### Finding the biaxial strain in the (110) plane that gives Mg2NF (I4_1/amd) a chosen density

For Mg2NF (I4_1/amd), the question is which biaxial strain in the (110) plane gives a density of 2.95 g/cm³, with a tolerance of 0.01 g/cm³. The runs use PET-OMat-S in UPET. Calculations are available only at -2, -1, 0, +1 and +2 %.

At 0 %, the first calculation gives 3.00 g/cm³. So far the value is too high. It is known that stretching a crystal usually lowers its density, and this points to +1 % as the next setting. The calculation there gives 2.95 g/cm³. This meets the target of 2.95 g/cm³ within the tolerance, which ends the search.